Question: at which biaxial strain in the (001) plane does the density of LaTiO3 (Pnma) reach 6.10 g/cm³, within 0.01 g/cm³? Calculations with PET-OMat-S in UPET 0.3.1 answer it. Calculations can be done at -1.5, -0.75, 0, +0.75 and +1.5 % and at no other settings.

A first run at 0 % yields 6.19 g/cm³. Because stretching a crystal usually lowers its density, a value that is too high points to +1.5 % as the next setting. It gives 6.10 g/cm³. The result is within tolerance, which ends the search after two runs.